## Searching sheets that contain sulfur for a chosen electron affinity

Among 9 sheets that contain sulfur, one with an electron affinity of 3.8 eV is sought. The tolerance is 0.1 eV. Calculations run one by one with VASP and r2SCAN. The crystal structures had been relaxed beforehand with PBE+D3(BJ). Earlier calculations provide the band gap for all candidates. The table gives them.

```
candidate	form	band gap (eV)
GaS	2 layers	2.396
Sb2S3	3 layers	0.521
InS	single layer	2.371
Zr2Hf2Se3S5	2 layers	0.864
Pd3P2S8	3 layers	1.740
Ga4Te2SeS	single layer	1.779
ZrS2	turned 180°, S over a deeper S	1.348
MoSeS	single layer	1.777
Hf3Se2S4	single layer	1.157
```

This search draws on earlier results for sheets that contain sulfur. In those, the electron affinity was mostly smaller when the band gap was larger. The next candidate is chosen accordingly.

Candidate one is Ga4Te2SeS. The calculated value is 4.0 eV. This is above the target. The next candidate should have a larger band gap. The choice is InS (2.371 eV), which gives 4.3 eV. The calculation for InS did not bring the target closer. Clearly the band gap does not decide alone. The search continues. With the value above the target, the search moved to GaS, a crystal with a larger band gap (2.396 eV), which gives 3.8 eV. With this result the search is complete after three runs. This crystal is the answer.